The task is to find the thickness of a film with (10-10) faces at which CdSe (wurtzite) has a band gap of 1.12 eV, within 0.04 eV. Each trial is a PBEsol calculation in Quantum ESPRESSO 7.5. Only the settings 3.7, 7.5, 11.2 and 14.9 Å can be computed. Intermediate values are not available.

The opening run is made at 3.7 Å, and it returns 1.71 eV. The opening run, at an extreme setting, gave too high a value. That leaves settings on a single side. Next is 11.2 Å, with a result of 1.12 eV. The value is now close enough to 1.12 eV, and no further runs are needed.